For ZnBeS2 (R3m), the biaxial strain in the (0001) plane is adjusted until the volume per atom comes to 17.6 Å³, within 0.1 Å³. The volume per atom is calculated with AM05 in SIESTA. Runs are available only at 0, +1, +2 and +3 %.

The first setting is 0 %. It gives 16.9 Å³. The last result was too low. The next setting was chosen on the side indicated by a known effect. That effect is that stretching a crystal usually gives it more volume. With +1 %, the value is 17.1 Å³. A straight line through the last two results meets the target near +3.5 %. The run at +3 % gives 17.6 Å³. The target of 17.6 Å³ is reached within the tolerance. The search ends here after three runs.